A search among films that contain silicon for a given ionisation energy

One of 10 films that contain silicon with an ionisation energy of 5.149 eV, within a tolerance of 0.200 eV, is sought. The candidates are calculated in turn with optB88-vdW, using SIESTA 5.4.2. All calculations were performed on structures that had been relaxed with PBE beforehand.

From earlier calculations, the band gap is known for each of the candidates. The table below gives these values.

| candidate | crystal structure | film | band gap (eV) |
|---|---|---|---|
| SiGeO4(100) | Cmmm | 9.2 Å | 2.087 |
| SiGe5(010) | Imm2 | 18.2 Å, H-capped | 0.498 |
| Si5Ge(11-20) | P3m1 | 5.9 Å, H-capped | 1.600 |
| TiPtSi(110) | half-Heusler | 10.4 Å | 0.161 |
| ZrSiC2(11-20) | P6_3mc | 8.3 Å | 0.980 |
| MgSiN2(010) | Pna2_1 | 6.5 Å | 2.711 |
| Si2CN4(100) | Aea2 | 11.1 Å | 3.680 |
| ZnSiN2(11-20) | R3m | 9.2 Å | 1.239 |
| SiC(110) | zinc blende | 4.6 Å, H-capped | 2.892 |
| SiO2(110) | I-4 | 6.3 Å | 3.494 |

For films that contain silicon, a larger band gap has mostly been found to go with a higher ionisation energy in earlier results, and the choice of the next candidate is guided accordingly. The first candidate is SiGeO4(100), for which an ionisation energy of 7.948 eV is obtained. A crystal with a smaller band gap is needed because the last value is too high. The choice falls on TiPtSi(110) (band gap 0.161 eV), which gives 4.055 eV. A linear estimate from the last two results puts the target at a band gap of about 0.702 eV. The closest remaining candidate is SiGe5(010) (0.498 eV), for which 4.497 eV is obtained. A straight line through the last two points meets the target at a band gap of about 0.995 eV. The candidate nearest to this among those left is ZrSiC2(11-20) (0.980 eV), which gives 3.648 eV. Against the expectation from the rule of thumb, the value for ZrSiC2(11-20) lies further from the target. It follows that the band gap is not all that matters, and further candidates are examined. To raise the result, a crystal with a larger band gap is required, and Si5Ge(11-20), with 1.600 eV, is selected. It gives 5.044 eV. This crystal is therefore the one that was sought, and the search ends.